### Band gap of Y2HfTiO7 (Cm) as a function of biaxial strain in the (010) plane

This section determines the biaxial strain in the (010) plane at which the band gap of Y2HfTiO7 (Cm) reaches 4.201 eV, within 0.009 eV, using PBE calculations in VASP. Runs can be carried out at -3, -2, -1 and 0 %, and at no other setting.

The search begins at -2 %, where the result is 4.137 eV. To learn which way to move from a value below the target, a second calculation is carried out at 0 %. It gives 4.249 eV. The last two runs, joined by a straight line, point to roughly -0.9 %. At -1 %, the closest setting that can be used, the result is 4.197 eV. The result therefore matches the target of 4.201 eV within the tolerance, and no further runs are needed.